Target: volume per atom of AlCuO2 (R-3m) equal to 9.851 Å³, tolerance 0.030 Å³. Variable: biaxial strain in the (0001) plane. Method: WC. Program: SIESTA. Runs are available only at the following settings: -1.6, -0.8, 0, +0.8 and +1.6 %.

The first run is made at 0 % and gives 9.968 Å³. As stretching a crystal usually gives it more volume, a value that is too high indicates on which side to continue. The next run uses -0.8 % and yields 9.833 Å³. The tolerance is met. No further runs are made.